Using tblite 0.8.0 at the GFN1-xTB level, we search for the biaxial strain in the (10-10) plane at which the maximum zone-centre phonon frequency without LO shift of SiGe (R-3m) equals 421 cm⁻¹ within 1 cm⁻¹. The set of settings at which runs were possible comprises 0, +1, +2 and +3 % and no others.

At 0 %, the first result is 436 cm⁻¹. A result that is too high at the outermost setting leaves only one direction open. The subsequent run therefore used +1 %, for which the value was 429 cm⁻¹. A linear estimate based on the last two runs places the target near +2.1 %. The closest available setting is +2 %, which yields 421 cm⁻¹. This value lies within the tolerance, and the search therefore ends after three runs.